Out of 13 crystals that contain gallium, I want one whose elastic constant C11 comes to 251.30 GPa within 10.00 GPa. The calculations use PET-OMat-S in UPET, and I do them for one candidate at a time. For each candidate, the volume per atom is known from earlier calculations:

| candidate | structure | volume per atom (Å³) |
|---|---|---|
| AlGa2In3As6 | P31m | 26.650 |
| Mn3Ga | Pm-3n | 11.623 |
| Ga2CS | R3m | 16.453 |
| AlGa2In3Sb6 | P31m | 33.342 |
| GaAgTe2 | I-42d | 31.727 |
| GaCo2NiN | P4/mmm | 10.597 |
| CaGa2Si2 | P4mm | 24.231 |
| Ga2In2Sb3As | R3m | 31.545 |
| Al2GaBN4 | I-42m | 9.565 |
| Ga4SbP3 | P6_3mc | 22.942 |
| Ga5In3N8 | P3m1 | 13.353 |
| AlGaRu2 | Heusler | 13.716 |
| Mn2Al2GaPb | P4mm | 16.991 |

Earlier results for crystals that contain gallium show that those with a larger volume per atom mostly have a lower elastic constant C11. This relation guides the choice among the candidates.

I began with GaAgTe2. Its elastic constant C11 comes out as 54.67 GPa. Since the result is below the target, I picked a crystal with a smaller volume per atom: Mn2Al2GaPb, at 16.991 Å³. It gives 125.63 GPa. Below the target, so next comes GaCo2NiN, whose volume per atom is smaller at 10.597 Å³. It gives 345.66 GPa. A linear estimate from the last two results points to a volume per atom near 13.339 Å³. The closest remaining crystal is Ga5In3N8, at 13.353 Å³, which gives 252.03 GPa. The result meets the target value 251.30 GPa, so this is the crystal I was looking for.